**Reaching a chosen mean nearest-neighbour distance in TaWMoS6 (P3m1) by adjusting biaxial strain in the (0001) plane**

We want to find the biaxial strain in the (0001) plane at which TaWMoS6 (P3m1) attains a mean nearest-neighbour distance of 2.418 Å, to within 0.001 Å. This is done with a series of calculations using r2SCAN+D3(BJ) in VASP. The settings available for the runs are limited to -1.5, -0.75, 0, +0.75 and +1.5 %.

The first run, at 0 %, gives 2.424 Å. The result up to this point is too high. It is known that stretching a crystal usually moves its atoms apart, so the setting has to be shifted accordingly, and with -0.75 % the calculation gives 2.418 Å. This meets the target of 2.418 Å within the tolerance, and so the search is finished.